Task: among 9 crystals that contain germanium, find one with a band gap of 3.29 eV, within 0.10 eV. Method: rSCAN. Program: VASP 6.6.1. One candidate per run.

Table: mean nearest-neighbour distance for each candidate, from earlier calculations.

```
candidate       structure  mean nearest-neighbour distance (Å)
Si2GeSnO8            Immm                                 1.82
CaGeCO               P3m1                                 2.05
GeO2               P3_121                                 1.74
Sc2GeTe2Se2          R-3m                                 2.67
Pd4GeSn             P-6m2                                 2.63
HfPtGe       half-Heusler                                 2.65
Ge4Se3S             Pm-3m                                 2.78
Hf2GeSnO8            Cmm2                                 1.97
SiGe          zinc blende                                 2.41
```

The choice uses a trend seen before in crystals that contain germanium. Crystals of this kind with a larger mean nearest-neighbour distance mostly have a smaller band gap.

1. Pd4GeSn is calculated first. The band gap is 0.00 eV.
2. Below the target. Next candidate: Si2GeSnO8, with a smaller mean nearest-neighbour distance of 1.82 Å. Result: 3.30 eV.

This is the crystal we were looking for. No further candidate is needed.